Among 12 crystals that contain copper, I looked for one with a formation energy of -1.3089 eV/atom to within 0.0600 eV/atom, running PBE in the unnamed plane-wave code on one candidate after the other. Earlier calculations give the mean nearest-neighbour distance for every candidate, listed below.

<table>
<tr><th>candidate</th><th>mean nearest-neighbour distance (Å)</th></tr>
<tr><td>CdCu2GeO4 (P-3m1)</td><td>1.9010</td></tr>
<tr><td>VNiCu (Imm2)</td><td>2.5219</td></tr>
<tr><td>MgCu2SiO4 (P-3m1)</td><td>1.8580</td></tr>
<tr><td>Co2NiCu3Ir2 (P1)</td><td>2.5072</td></tr>
<tr><td>Hf2FeCuO6 (R3)</td><td>2.0404</td></tr>
<tr><td>Sc4AlCu3 (Im-3m)</td><td>2.8583</td></tr>
<tr><td>CdCu3SeS3 (Amm2)</td><td>2.3264</td></tr>
<tr><td>InCuSnO4 (Pmc2_1)</td><td>2.0411</td></tr>
<tr><td>AlCuO2 (P3m1)</td><td>1.8371</td></tr>
<tr><td>Na12CuAgAu2O8 (Amm2)</td><td>2.1452</td></tr>
<tr><td>Al4CoCu2Ir (Cmm2)</td><td>2.5301</td></tr>
<tr><td>CdCu3O4 (Pm)</td><td>1.9668</td></tr>
</table>

For crystals that contain copper, earlier results link a larger mean nearest-neighbour distance to a higher formation energy in most cases. This is used to pick the next candidate.

The search begins with Sc4AlCu3, which gives -0.3093 eV/atom.

That is too high, so the next pick has a smaller mean nearest-neighbour distance: CdCu3SeS3, with 2.3264 Å. It gives -0.2233 eV/atom.

Against the rule of thumb, CdCu3SeS3 took the value further from the target. Clearly the mean nearest-neighbour distance does not decide everything, and the search continues. To bring the value down, the next candidate has a smaller mean nearest-neighbour distance: AlCuO2 (1.8371 Å). The result is -1.5974 eV/atom.

Drawing a straight line through the last two results gives a mean nearest-neighbour distance of roughly 1.9398 Å. The closest remaining match is CdCu3O4 at 1.9668 Å, with a result of -0.5145 eV/atom.

A linear estimate from the last two points places the target near a mean nearest-neighbour distance of 1.8717 Å. The nearest candidate left is MgCu2SiO4 (1.8580 Å), which gives -1.3004 eV/atom.

That is within the tolerance, so this crystal is the one being looked for.